The question addressed here is which biaxial strain in its plane gives HfSe2 (single layer) a maximum zone-centre phonon frequency without LO shift of 229 cm⁻¹, to within 1 cm⁻¹. Runs are carried out with LDA in GPAW. Runs may be carried out at -0.8, 0, +0.8 and +1.6 %, and at no other settings.

At +1.6 %, the starting point, the result is 220 cm⁻¹.

Next is 0 %, which gives 228 cm⁻¹. It was chosen because the first run, at an extreme of the range, gave a value below the target, so only one side of the range was left to search. This is within tolerance of the target, so the search ends here.